Search among crystals of space group Pm-3n for a target volume per atom

Goal: among 9 crystals of space group Pm-3n, a crystal with a volume per atom of 11.9 Å³ (within 0.6 Å³). Each candidate was run singly with PBE in VASP.

The mean atomic mass of each candidate was already known:

```
candidate,mean atomic mass (u)
BiH3,53.00
Be3Cl,15.62
La,138.91
ZnCu3,64.00
Cu,63.55
AlAs3,62.94
Br,79.90
Hf,178.49
Os,190.23
```

For crystals of space group Pm-3n, earlier results showed mean atomic mass and volume per atom rising together: where the mean atomic mass was higher, the volume per atom was mostly larger as well. The candidates were chosen accordingly.

The first crystal calculated was AlAs3, with a result of 18.9 Å³. Since the value was too high, the next candidate needed a lower mean atomic mass. Be3Cl, at 15.62 u, was run and gave 12.1 Å³. The value fell within the tolerance, so the search ended with this crystal.